Matching a wanted phonon-limited electron mobility at 300 K within crystals that contain gallium

Which of 10 crystals that contain gallium has a phonon-limited electron mobility at 300 K of 408.95 cm²/(V s), within 70.00 cm²/(V s)? We calculate the phonon-limited electron mobility at 300 K one candidate at a time with PBEsol in Quantum ESPRESSO. The mobility also draws on other calculations: HSE06 bands from VASP, and GGA electron–phonon couplings from Quantum ESPRESSO.

For each candidate, the effective electron mass is known from earlier calculations and is shown below.

```
candidate,electron mass (mₑ)
Al2GaN3 (Immm),0.38
ScAl2GaN4 (R3m),0.53
GaBPN (P3m1),0.24
Al2GaN3 (I4/mmm),0.45
Y2ScGaN4 (R-3m),0.30
GaAlP2 (P3m1),0.28
Ga2InN3 (P3m1),0.07
Ga3AlN4 (P-43m),0.21
GaAlAs2 (R3m),0.06
YScGaN3 (P3m1),0.35
```

Among crystals that contain gallium, a larger effective electron mass has mostly gone with a lower phonon-limited electron mobility at 300 K in earlier results, and the search uses this as a guide. The calculation for Ga3AlN4, the first candidate, yields a phonon-limited electron mobility at 300 K of 1269.13 cm²/(V s). To bring the value down, the next candidate has a larger effective electron mass. This is YScGaN3 at 0.35 mₑ, giving 303.45 cm²/(V s). A linear estimate from the last two results gives an effective electron mass of about 0.33 mₑ. The closest remaining candidate is Y2ScGaN4, at 0.30 mₑ, which yields 322.20 cm²/(V s). The result falls short of the target. We move to a smaller effective electron mass and take GaAlP2 (0.28 mₑ), which yields 403.71 cm²/(V s). With this, the crystal that was looked for is found.